Calculations with PBE in VASP were used to find the biaxial strain in the (010) plane that brings the density of GaInTe2 (I222) to 5.922 g/cm³ within 0.010 g/cm³. Within this data set, the setting takes the values -2, -1, 0, +1 and +2 % only.

At +1 %, the first calculation yields 5.782 g/cm³.

The value obtained so far is too low, and stretching a crystal usually lowers its density. The search therefore moved to 0 %, where the result is 5.850 g/cm³.

From a straight line through the previous two runs, the target is expected at about −1.1 %. The next run was therefore made at −1 % and gives 5.919 g/cm³.

The deviation from the target of 5.922 g/cm³ is within the tolerance, and the search ends after three runs.

The runs described above are listed below in the order in which they were performed.

| strain (%) | density (g/cm³) |
|---|---|
| 1 | 5.782 |
| 0 | 5.850 |
| −1 | 5.919 |